It is to be found which of 11 crystals that contain fluorine reaches a density of 4.485 g/cm³ to within 0.070 g/cm³. For this, PBE+D3 calculations in GPAW are run on one candidate at a time. The mean atomic mass of each candidate is already known and is listed below.

```
candidate         structure  mean atomic mass (u)
KMgF3      cubic perovskite                    24
K2NaAlF6              Fm-3m                    24
ZnF2                 rutile                    34
SrClF                P4/nmm                    47
BaSrCl2F2              Imma                    56
K2SiF6                Fm-3m                    24
CsKMg2F6              Fm-3m                    33
BaSrF4               P4/mmm                    50
MgF2                   R-3m                    21
MgF2                 rutile                    21
BaClF                P4/nmm                    64
```

Earlier results for crystals that contain fluorine show that those with a higher mean atomic mass mostly have a higher density. This trend is used to guide the choice of candidates.

A first calculation was made for CsKMg2F6, giving 3.896 g/cm³. The value is too low. The search moves to a higher mean atomic mass. For SrClF, with 47 u, the result is 3.934 g/cm³. Since the result was too low, BaSrCl2F2 was chosen next for its higher mean atomic mass of 56 u. A value of 4.208 g/cm³ was obtained. To bring the result up, a candidate with a higher mean atomic mass is needed. The next calculation is for BaClF, with a mean atomic mass of 64 u, and gives 4.477 g/cm³. Since this crystal meets the target, it is taken as the result of the search, which required four runs.